The question addressed here is what pressure gives Rh2S3 (R-3c) a density of 6.212 g/cm³, allowing a deviation of 0.010 g/cm³. It is answered by calculations with r2SCAN in GPAW. Runs can be carried out at 0, 1.5, 3 and 6 GPa and at no other settings.

A first calculation at 6 GPa gives a value of 6.329 g/cm³. The result up to this point is too high. Given that pressure raises the density, the setting 3 GPa is taken next, and it gives 6.218 g/cm³. As this lies within the tolerance around the target value, 6.212 g/cm³, the search stops here after two runs.